Strain along [1-100] under uniaxial stress as a handle on the transverse strain of Ti (P6/mmm)

For Ti (P6/mmm), the task is to tune the strain along [1-100] under uniaxial stress until the transverse strain is 0.32 % to within 0.03 %. The calculations were done with LDA in VASP. The calculations can only be done at -1, -0.5, +0.5 and +1 %. Any answer has to come from that set.

First run: +0.5 %, giving -0.14 %. The value so far is too low. Since a crystal that is stretched in one direction usually shrinks across it, the next setting to try is -1 %, which gave 0.30 %. Good enough, as it's inside the tolerance, and the search ends there.